Adjustment of biaxial strain in the (100) plane to meet a minimum direct gap specification for MgZnCd2O4 (Pm)

The task is to locate the biaxial strain in the (100) plane at which MgZnCd2O4 (Pm) reaches a minimum direct gap of 2.058 eV, with a tolerance of 0.005 eV. Calculations were done with HSE06@PBE in GPAW 26.7.0. Prior to the calculations, each structure was relaxed with PBEsol. Runs are available only at -1.6, -0.8, 0, +0.8 and +1.6 %.

A first calculation at 0 % returns 1.998 eV.

A second point is needed to find the direction, as the value is too low. At -1.6 % it is 1.964 eV.

Going the other way, a run at +0.8 % gives 2.022 eV.

Drawing a straight line through the last two results puts the target near +2.29 %. At +1.6 %, the nearest setting available, the result is 2.055 eV.

That is within tolerance of the target, so the search stops here.